We want to find the share of Se replaced by Te at which the lattice parameter b of HfTaSe2S2 (single layer) reaches 6.122 Å, within 0.007 Å. To answer this, we run PBEsol calculations in GPAW 26.7.0. The settings open to us are limited to 0, 25, 50, 75 and 100 %, so only these can be considered.

Our starting point is 100 %. There the result is 6.231 Å. Too high at the first, end-of-range setting. That leaves settings on one side only. The next, 50 %, gives 6.145 Å. Fitting a straight line to the last two points, we expect the target at roughly 37 %. The closest available choice, 25 %, yields 6.118 Å. The result is within the tolerance of the target value, so no further runs are needed. In total the search took three runs.

All runs described above are summarised in the next table, in the order in which they were made.

\begin{tabular}{lr}
\hline
share replaced (\%) & b (Å) \\
\hline
100 & 6.231 \\
50 & 6.145 \\
25 & 6.118 \\
\hline
\end{tabular}